For NbW2 (I4/mmm), the biaxial strain in the (001) plane is sought at which the volume per atom equals 16.87 Å³ within 0.03 Å³. All runs use PBE in CP2K. The data cover the settings -1.6, -0.8, 0, +0.8 and +1.6 % and no others.

Starting at 0 % yields 16.70 Å³. Given that stretching a crystal usually gives it more volume, and that the present result is too low, the search continues with +1.6 %. The value there is 17.03 Å³. The last two runs, joined by a straight line, point to roughly +0.82 %. +0.8 % is the closest setting available and yields 16.86 Å³. Here the result is close enough to 16.87 Å³ to fall within the tolerance, which ends the search.